Which of 9 crystals of space group C2/m that contain tungsten has a formation energy of −0.06 eV/atom, within 0.01 eV/atom? We calculate the formation energy for one candidate at a time with PET-OMat-S in UPET 0.3.1.

For reference, the following table lists the mean nearest-neighbour distance of each candidate, taken from earlier calculations.

| candidate | mean nearest-neighbour distance (Å) |
|---|---|
| W2Mo3 | 2.74 |
| TaW2Si6 | 2.64 |
| FeWB8 | 1.82 |
| TaW3Si8 | 2.64 |
| TaW7 | 2.76 |
| VW2Si6 | 2.59 |
| NbW2Si6 | 2.64 |
| TiW2 | 2.71 |
| ZrWSn2S8 | 2.49 |

Looking at earlier results for crystals of space group C2/m that contain tungsten, a larger mean nearest-neighbour distance usually comes with a higher formation energy. The search makes use of this. Starting with VW2Si6, the calculation gives −0.37 eV/atom. That is too low, so we turn to a crystal with a larger mean nearest-neighbour distance: TaW7, whose mean nearest-neighbour distance is 2.76 Å. It gives −0.05 eV/atom. It therefore matches the target of −0.06 eV/atom, and the search is complete.